Screening films with (11-20) faces for a target electron affinity

The search covers 12 films with (11-20) faces. Sought: an electron affinity of 4.151 eV within 0.050 eV, calculated with revTPSS in VASP, one candidate per run. Before these calculations, each structure was relaxed with PBEsol. Known band gap per candidate, taken from previous calculations:

| candidate | crystal structure | film | band gap (eV) |
|---|---|---|---|
| Pb2TeSe(11-20) | R-3m | 8.9 Å | 1.0 |
| AsP(11-20) | R3m | 5.4 Å | 0.3 |
| LiNbO3(11-20) | R3c | 10.3 Å | 3.2 |
| SnPbSe2(11-20) | R-3m | 4.3 Å | 1.4 |
| Ga5As4P(11-20) | R3m | 4.0 Å | 1.7 |
| GeSn2Te2Se(11-20) | P3m1 | 6.4 Å | 0.3 |
| Al2AsP(11-20) | R3m | 9.9 Å | 0.8 |
| AlGaInSb3(11-20) | P3m1 | 8.9 Å | 0.7 |
| Ga5As2P3(11-20) | R3m | 7.8 Å | 1.1 |
| GaInSb2(11-20) | – | 9 Å, Sb at the surface | 1.0 |
| ZnS(11-20) | wurtzite | 11.3 Å | 2.8 |
| Cd2TeSe(11-20) | R3m | 8.9 Å | 1.5 |

Among films with (11-20) faces, those with a larger band gap have mostly had a smaller electron affinity in earlier results. The choice follows this trend.

First candidate: ZnS(11-20), with an electron affinity of 3.344 eV. Being below the target, this result points to a crystal with a smaller band gap. Ga5As2P3(11-20), whose band gap is 1.1 eV, gives 4.114 eV. This crystal meets the target within tolerance, found after two runs. End of search.